### In2Ru (P4/mmm): setting mean nearest-neighbour distance by share of In replaced by Pb

This search looks for the share of In replaced by Pb at which the mean nearest-neighbour distance of In2Ru (P4/mmm) comes to 2.7818 Å, to within 0.0060 Å. PET-OMAD-S calculations, run in UPET 0.3.1. We can compute at 0, 25, 50, 75 and 100 %, and at no setting in between.

First run at 25 % gives 2.7524 Å. Result too low, direction unknown. At 50 %: 2.7803 Å. The target is met within tolerance after two runs. No further runs.